**Crystals of space group P-4m2 screened for a prescribed elastic constant C13**

Among 12 crystals of space group P-4m2, the one with an elastic constant C13 of 56 GPa, within 1 GPa, is sought. The elastic constant C13 is calculated with Stillinger-Weber in LAMMPS 22 Jul 2025 for one candidate at a time. For each candidate, the mean nearest-neighbour distance obtained in earlier calculations is shown below.

```
candidate    mean nearest-neighbour distance (Å)
Zn6SeS5                                     2.36
Hg4Te3Se                                    2.74
Hg4TeS3                                     2.57
Hg2TeSe                                     2.69
Zn3CdTe2Se2                                 2.56
Hg2TeS                                      2.62
Cd2TeS                                      2.62
ZnHgS2                                      2.40
Cd4TeSeS2                                   2.59
ZnHgTeS                                     2.52
Zn2TeS                                      2.46
CdHgS2                                      2.53
```

The choice of candidates is guided by earlier results for crystals of space group P-4m2, in which a larger mean nearest-neighbour distance mostly goes with a lower elastic constant C13. The first candidate is Hg2TeS, for which an elastic constant C13 of 45 GPa is obtained. This result is below the target, so a crystal with a smaller mean nearest-neighbour distance is taken next: ZnHgTeS, whose mean nearest-neighbour distance is 2.52 Å. It gives 56 GPa. This crystal is therefore accepted as the one looked for, and the search is concluded.